Which of 12 crystals that contain zirconium has a mean nearest-neighbour distance of 2.002 Å, within 0.030 Å? We calculated the mean nearest-neighbour distance for one candidate at a time with PBEsol in VASP 6.6.1. Each candidate's mean atomic mass, already known, is given below.

```
candidate   structure  mean atomic mass (u)
Mg2ZrHfO6       Fm-3m                    41
ZrTe2           Fd-3m                   115
ScZrC2           R-3m                    40
ZrHfSe2S2          C2                    82
ZrNi2Si2       I4/mmm                    53
ZrGePb2N4          Cm                    79
ZrHfCN           P3m1                    74
MgZrO3           P4mm                    33
Zr2RuB       P6_3/mmc                    74
ZrHf3Al2C2       P3m1                    88
ZrMnAu           C2/m                   114
Zr3Ge3N8           R3                    43
```

Going by earlier results for crystals that contain zirconium, candidates with a higher mean atomic mass should mostly have a larger mean nearest-neighbour distance, so the choice is made on that basis.

First up is ZrNi2Si2: its mean nearest-neighbour distance comes out at 2.374 Å.

The value is too high, so the next candidate, MgZrO3, has a lower mean atomic mass (33 u). It yields 2.011 Å.

So this is the one, and the search is complete after two runs.